Adjusting biaxial strain in the (001) plane to reach a chosen bulk modulus in AlB2N3 (I-4m2)

Goal: a bulk modulus of 307.7 GPa (within 3.0 GPa) for AlB2N3 (I-4m2), to be reached by adjusting the biaxial strain in the (001) plane. All runs used PBEsol in Quantum ESPRESSO. Settings available for the runs: -1.6, -0.8, 0, +0.8 and +1.6 %. Nothing in between could be run.

Started at -0.8 %. Result: 315.0 GPa.

Too high. With only one point the direction was not known, so a second run followed at +0.8 %, giving 289.5 GPa.

Fitting a straight line to the last two runs gave about -0.34 %. The closest setting on hand, 0 %, was run next and gave 302.0 GPa.

The search stopped without success. Runs at the neighbouring settings -0.8 % and 0 % fell on either side of the target, 307.7 GPa, both outside the tolerance. 0 % was the closer, with 302.0 GPa. By linear interpolation the target corresponded to about -0.35 %.